Adjusting biaxial strain in the (10-10) plane to reach a target density in Si4GeSn2C5 (P3m1)

Calculations at the PBEsol level in GPAW are used here to find at which biaxial strain in the (10-10) plane the density of Si4GeSn2C5 (P3m1) equals 4.74 g/cm³, within 0.01 g/cm³. For now, the runs are limited to the settings 0, +1.2, +2.4 and +3.6 %.

The search begins at +3.6 %, which gives 4.65 g/cm³.

So far the result is too low. It is known that stretching a crystal usually lowers its density. Following this, the search moves to +2.4 % and obtains 4.73 g/cm³.

The search is complete after two runs, since the value meets the tolerance.